We searched 14 crystals that contain molybdenum for a volume per atom of 11.2 Å³ within 0.3 Å³, running SevenNet-0 in SevenNet 0.13.0 on one candidate at a time.

The mean atomic mass was already known for each candidate and is listed below.

```
candidate     structure  mean atomic mass (u)
MoB2               R-3m                  39.2
AlW2Mo3              Pm                 113.8
ZrTa2Nb2MoN6        P-6                  68.2
TaNbMo4           F-43m                 109.6
MoSiC2            P-4m2                  37.0
NbW4MoSi8Ge4       Amm2                  80.0
Nb3Mo2C2N3         Amm2                  53.7
TiTaMo2            Imm2                 105.2
VCrMo2N4          P-3m1                  43.9
Nb2V2WMo           C2/m                  94.6
MoGe              P2_13                  84.3
TaW2Mo             Pmmm                 161.1
Ni2RhIrMo12        Fm-3                  97.7
Al2WMoN4           P3m1                  48.7
```

Among crystals that contain molybdenum, earlier results had shown that the volume per atom was mostly larger where the mean atomic mass was higher. We used this to pick candidates.

The volume per atom of MoB2, the first candidate, was 9.2 Å³. The result was below the target, so ZrTa2Nb2MoN6 came next, at a higher mean atomic mass of 68.2 u. It gave 12.0 Å³. From a straight line through the two latest results, the target lay near a mean atomic mass of 59.9 u. We took Nb3Mo2C2N3, at 53.7 u, and obtained 11.0 Å³. It met the target of 11.2 Å³, so no further crystals were examined.